Using GPAW 26.7.0 with PBEsol+SOC, we vary the pressure for V3Ag (Cu3Au type) until its Fermi velocity comes to 2.41 ×10⁵ m/s, within 0.01 ×10⁵ m/s. Structures used here come from earlier relaxations with r2SCAN. Only the settings 0, 2.5, 5 and 7.5 GPa can be computed, and the search is restricted to them.

The search begins at 0 GPa, which gives 2.34 ×10⁵ m/s. Run one was made at the edge of the available settings. Its value was too low, which leaves settings on one side only. Setting 5 GPa comes next and gives 2.41 ×10⁵ m/s. The result is close enough to 2.41 ×10⁵ m/s, and no further runs are needed.